## Finding the biaxial strain in the (001) plane that gives HoGa3Cd2Co (P-4m2) a target density

Question: at which biaxial strain in the (001) plane does the density of HoGa3Cd2Co (P-4m2) reach 7.753 g/cm³, within 0.020 g/cm³? Calculations with PBE in VASP answer it. Runs are available only at -3, -1.5, 0, +1.5 and +3 %.

First run: 0 %, giving 7.994 g/cm³.

So far the value is too high. The search moves to +3 % because stretching a crystal usually lowers its density. Result: 7.762 g/cm³. This is within the tolerance. The search ends.